For InN (zinc blende), we look for the thickness of a film with (110) faces at which the mean nearest-neighbour distance equals 2.06 Å within a tolerance of 0.01 Å. The answer is found by running PET-OMAD-S calculations in UPET at several settings. Because runs are possible only at 3.5, 7, 10.6 and 14.1 Å, any setting outside this list lies beyond what the data set can address.

A first calculation at 7 Å returns 2.10 Å. This is too high, and a single run does not show which way to move, so a second run is made at 14.1 Å, which gives 2.13 Å. The last step went the wrong way, so the next run is made on the other side, at 3.5 Å, and gives 2.05 Å. As this lies within the tolerance of the target, the search ended at this point.